### Finding the pressure that gives SnPbO3 (cubic perovskite) a chosen lattice parameter a

The aim is a lattice parameter a of 4.0577 Å for SnPbO3 (cubic perovskite), within 0.0030 Å, and the setting to vary is the pressure. Each run is a MACE-MPA-0 calculation in MACE 0.3.16. The runs I have available cover 0, 2.5, 5 and 7.5 GPa and nothing in between.

Starting at 0 GPa, I find 4.1199 Å.

I have a value that is too high. Because pressure usually shortens the lattice parameters, the next setting to try is 2.5 GPa, and it yields 4.0979 Å.

A straight line through the last two runs reaches the target at about 7.1 GPa. The nearest setting available is 7.5 GPa, which gives 4.0591 Å.

That meets the target 4.0577 Å within the tolerance, and I stop.